The task is to find, among 11 crystals that contain copper, a crystal whose density is 8.018 g/cm³ to within 0.100 g/cm³. I run RPBE calculations in VASP 6.6.1 for one candidate after another.

For every candidate I already know the mean atomic mass, as the following table shows.

| candidate | mean atomic mass (u) |
|---|---|
| CuPdSn2 (Pnnm) | 101.85 |
| AlCu2Mo (F-43m) | 62.51 |
| CoCuSn2 (Pnnm) | 89.97 |
| Cu2Te (Imm2) | 84.90 |
| AlCu2Ru (F-43m) | 63.79 |
| Co3Cu (Cu3Au type) | 60.09 |
| CdCuS2 (P-4m2) | 60.02 |
| AlCu (CsCl type) | 45.26 |
| Cu2Te (antifluorite) | 84.90 |
| Cu6PdPt (Fm-3m) | 85.35 |
| CdCu2O3 (P3m1) | 47.92 |

Among crystals that contain copper, a higher mean atomic mass mostly goes with a higher density, as earlier results show. This tells me which candidate to try. For CuPdSn2, the first crystal I calculate, the result is 8.234 g/cm³. The result lies above the target. Next I take CoCuSn2, with a lower mean atomic mass of 89.97 u, and obtain 8.071 g/cm³. With this crystal I have found the one with 8.018 g/cm³, after two runs in all.